**Finding the pressure that gives ZrPbAsN (P3m1) a chosen Fermi velocity**

We look for the pressure that brings the Fermi velocity of ZrPbAsN (P3m1) to 6.94 ×10⁵ m/s, allowing a tolerance of 0.03 ×10⁵ m/s. The calculations use rev-vdW-DF2 in VASP 6.6.1. Since calculations could be done at 0, 1, 2 and 4 GPa only, the question must be answered among these values.

The first run, at 1 GPa, gives 7.00 ×10⁵ m/s. This is too high, and a single run does not tell us which way to move, so a second run is made at 4 GPa. It gives 7.25 ×10⁵ m/s. A linear estimate based on the last two results gives about 0.3 GPa. The closest setting available is 0 GPa, and there the result is 6.87 ×10⁵ m/s. No available setting meets the tolerance. The neighbouring settings 0 GPa and 1 GPa bracket 6.94 ×10⁵ m/s, yet both miss it. 1 GPa comes closest, with 7.00 ×10⁵ m/s, and linear interpolation puts the target at roughly 0.5 GPa.